Locating the pressure at which PtWSe4 (P2/m) reached the desired lattice parameter a

In this section, the pressure was sought at which the lattice parameter a of PtWSe4 (P2/m) reached 5.59 Å to within 0.02 Å. The runs were made with optB88-vdW in SIESTA. No settings other than 0, 1, 2 and 4 GPa could be used for the runs.

The value obtained in the first run, at 4 GPa, was 5.47 Å.

The current result was too low. As pressure usually shortens the lattice parameters, the setting was moved to 2 GPa, where the value came out at 5.58 Å. With this value inside the tolerance, the search was complete after two runs.